Finding the pressure at which Fe2NiSi (F-43m) reaches a target maximum atomic spin moment

Find the pressure at which Fe2NiSi (F-43m) has a maximum atomic spin moment of 2.533 μB, within 0.005 μB. The runs use MS2 in GPAW. All crystal structures had first been relaxed with PBEsol. The search is restricted to 0, 5, 10, 15 and 20 GPa, since no other settings can be run.

The first run, at 5 GPa, gives 2.613 μB. One run above the target fixes no direction, so a second is made at 10 GPa, giving 2.585 μB.

A straight line through the last two runs reaches the target at about 19.3 GPa. The nearest available setting is 20 GPa, which gives 2.533 μB. This matches 2.533 μB within the tolerance, which ends the search.